# A wanted shear modulus for PbSe (rock salt): finding the right share of Pb replaced by Ge

Here it is shown how the share of Pb replaced by Ge can be found at which the shear modulus of PbSe (rock salt) equals 23.34 GPa to within 0.50 GPa. Each run is a calculation with PET-OMAD-S in UPET 0.3.1. Runs are restricted to a fixed set of settings, namely 0, 25, 50, 75 and 100 %.

The first run is made at 100 %, and a value of 32.50 GPa is obtained. The first run was made at an end of the range, and the value obtained was too high. Only the settings on one side therefore remain, so 50 % is tried next. It gives 25.51 GPa. If a straight line is drawn through the last two results, the target is reached at about 34 %. The run is made at the nearest available setting, 25 %, and gives 23.44 GPa. The result is close enough to the target, 23.34 GPa, and no further runs are needed. In total, three runs were made.

A complete list of the runs, in the order in which they were made, is given below.

| share replaced (%) | shear modulus (GPa) |
|---|---|
| 100 | 32.50 |
| 50 | 25.51 |
| 25 | 23.44 |